# The biaxial strain in the (11-20) plane needed for a given minimum direct gap of ScGaO3 (P6_3/mmc)

This section finds the biaxial strain in the (11-20) plane at which the minimum direct gap of ScGaO3 (P6_3/mmc) comes to 3.737 eV, within 0.020 eV, using calculations with r2SCAN in the unnamed code. Calculations are available only at -2.4, -1.2, 0, +1.2 and +2.4 %.

The calculation at 0 %, the first in the series, gives 3.694 eV. The result lies below the target. Since one run cannot show the direction, a second one is made at +2.4 %. It yields 3.407 eV. Since the value moved away from the target, a run on the other side is made at -1.2 %. It yields 3.815 eV. Neither -1.2 % nor 0 % gives a result within the tolerance, even though they are neighbours and the target of 3.737 eV lies between their results. The closer one is 0 %, at 3.694 eV. A straight-line estimate puts the target at about -0.4 %.